Setting the minimum direct gap of Ru2Ge3 (P-4c2) through the biaxial strain in the (001) plane

At which biaxial strain in the (001) plane does the minimum direct gap of Ru2Ge3 (P-4c2) reach 0.383 eV, within 0.008 eV? Answered by PBE calculations in GPAW. Structures were relaxed beforehand with r2SCAN. Settings other than -0.75, 0, +0.75 and +1.5 % cannot be run.

Start at 0 %, giving 0.329 eV. Too low, and the direction is not yet known, so a second run at −0.75 %: 0.388 eV. That meets the target of 0.383 eV within tolerance after two runs. Search complete. For exactly 0.383 eV, interpolation between runs gives about −0.686 %.